This section describes a search for the share of Se replaced by S that brings the mean nearest-neighbour distance of YbSe (rock salt) to 2.884 Å, with a tolerance of 0.007 Å. All runs use r2SCAN in the unnamed code. Calculations can be performed only at 0, 25, 50, 75 and 100 %.

The search is started at 100 %, where 2.779 Å is found. With the first run made at a limit of the range and its value too low, settings on only one side are left for consideration. 50 % is selected next. The result is 2.848 Å. From a linear estimate based on the last two results, the target is expected near 24 %. The closest setting that can be used is 25 %, where 2.881 Å is obtained. The search therefore ends, the target of 2.884 Å having been reached within the tolerance after three runs.